A screen of crystals of space group P-1 that contain oxygen for a target band gap

This entry searches 9 crystals of space group P-1 that contain oxygen for a band gap of 2.0 eV. A deviation of 0.2 eV is accepted. Each candidate is calculated in turn with PBEsol in GPAW.

The mean atomic mass of each candidate is already known. The table lists it.

| candidate | mean atomic mass (u) |
|---|---|
| Na4SiO4 | 20.45 |
| Ca2MgSb2H4O10 | 26.95 |
| Al2SiO5 | 20.26 |
| Ca2MgAs2H4O10 | 22.02 |
| Sb4S5O5 | 51.95 |
| ZrHfSn2O8 | 52.93 |
| Ca2MgBi2H4O10 | 36.13 |
| ZnH2SO5 | 19.94 |
| Ca2MgP2H4O10 | 17.39 |

Among crystals of space group P-1 that contain oxygen, a higher mean atomic mass mostly goes with a smaller band gap. This rule comes from earlier results. It is used to pick the next candidate.

1. First, Sb4S5O5 is calculated. It gives 0.0 eV.
2. A result that is too low calls for a lower mean atomic mass. The candidate Ca2MgBi2H4O10 has 36.13 u. It yields 1.5 eV.
3. If the last two results are joined by a straight line, the target corresponds to a mean atomic mass of roughly 30.86 u. Among those not yet calculated, Ca2MgSb2H4O10 (26.95 u) is nearest, and the result is 2.7 eV.

No match was found. For the wanted crystal, the mean atomic mass should lie between 26.95 u and 36.13 u. This follows from the results so far and from the rule that guided the search. No candidate left untried falls between these values. The result nearest to this range was that of Ca2MgBi2H4O10, at 1.5 eV.